r2SCAN calculations in the unnamed code locate the strain along [001] under uniaxial stress that gives Li2O (antifluorite) a minimum direct gap of 6.088 eV, within 0.020 eV. The available runs cover 0, +1.5, +3 and +4.5 % and no settings in between.

The first run, at +3 %, gives 5.972 eV. That lies below the target. One run cannot show which way to move, so the next run goes to 0 % and gives 6.203 eV. A linear estimate from the last two results points to roughly +1.5 %, so the next run goes to +1.5 %, the closest available setting, and returns 6.088 eV. This is close enough to 6.088 eV to meet the tolerance, so no further runs follow.